r2SCAN calculations in the unnamed plane-wave code are used to identify, among 10 crystals of space group P3m1 that contain selenium, a crystal whose density equals 6.1 g/cm³ within 0.1 g/cm³. One candidate is calculated at a time.

Known values of the mean atomic mass are given for all candidates in the following table.

```json
[
  {"candidate": "K3NaTeSeO8", "mean atomic mass (u)": 33.9},
  {"candidate": "NiCuSeS", "mean atomic mass (u)": 58.3},
  {"candidate": "Cd6TeSe5", "mean atomic mass (u)": 99.7},
  {"candidate": "Cd3HgTe2Se2", "mean atomic mass (u)": 118.9},
  {"candidate": "Zn2Cd2SeS3", "mean atomic mass (u)": 66.3},
  {"candidate": "Cd4Se3S", "mean atomic mass (u)": 89.8},
  {"candidate": "Hg4TeSe2S", "mean atomic mass (u)": 140.0},
  {"candidate": "Zn4Hg2Te3Se3", "mean atomic mass (u)": 106.9},
  {"candidate": "Mg3TeSe2", "mean atomic mass (u)": 59.7},
  {"candidate": "ZnCd2Se3", "mean atomic mass (u)": 87.9}
]
```

Earlier results for crystals of space group P3m1 that contain selenium show that a higher mean atomic mass mostly goes with a higher density, and this trend is used to guide the choice of candidates. Calculation of the first candidate, Cd6TeSe5, gives 5.5 g/cm³. The result lies below the target, and the next candidate is therefore Cd3HgTe2Se2, whose mean atomic mass is higher at 118.9 u. A value of 6.2 g/cm³ is obtained. This result is within the tolerance, so this crystal was identified as the one sought.